**Screening crystals of two elements by volume per atom: a guide for beginners**

In this example we have 11 crystals of two elements and want to find one whose volume per atom is 28.5 Å³, within 0.7 Å³. The volume per atom is calculated for one candidate at a time, using PET-MAD-S 1.6 in UPET.

To guide the search, we use the mean atomic mass, which is already known for every candidate and is listed in the following table.

| candidate | mean atomic mass (u) |
|---|---|
| GaN (WC type) | 42 |
| Hg3Sb2 (Pn-3m) | 169 |
| InTe (CsCl type) | 121 |
| AuPt (R-3m) | 196 |
| RuP4 (P-1) | 45 |
| MoAs (Pnma) | 85 |
| Sc2O3 (C2/m) | 28 |
| Cu2S (Pn-3m) | 53 |
| Al3Pd2 (P-3m1) | 59 |
| NbW5 (Cmmm) | 169 |
| Sn2Sb (P2) | 120 |

For crystals of two elements, earlier results suggest that a higher mean atomic mass usually goes together with a larger volume per atom. This gives us a useful hint about which candidate to try next.

1. For RuP4, the first candidate, the result is 15.8 Å³.
2. The result is too low. Following our rule, we turn to Hg3Sb2, which has a higher mean atomic mass of 169 u, and obtain 32.1 Å³.
3. This is too high, so we next try a crystal with a lower mean atomic mass: InTe, whose mean atomic mass is 121 u. It gives 28.5 Å³.

That is close enough to 28.5 Å³, which makes this crystal the one we wanted. We needed three runs to find it.